Finding the biaxial strain in the (001) plane that sets the density of Ga2AsP (P-4m2)

Which biaxial strain in the (001) plane brings the density of Ga2AsP (P-4m2) to 4.633 g/cm³? We accept results within 0.010 g/cm³. Each run is done with GPAW 26.7.0 at the WC level. Only the settings -2, -1, 0, +1 and +2 % are available for runs.

Run 1 is at 0 % and gives 4.679 g/cm³. The last result is too high. The relevant physics is that stretching a crystal usually lowers its density. +2 % lies on the side this suggests. Its result is 4.585 g/cm³. The last two runs suggest, by a straight line, a setting of about +1.0 %. The closest we can use is +1 %. It gives 4.631 g/cm³. That is within the tolerance of the target. The search ends here.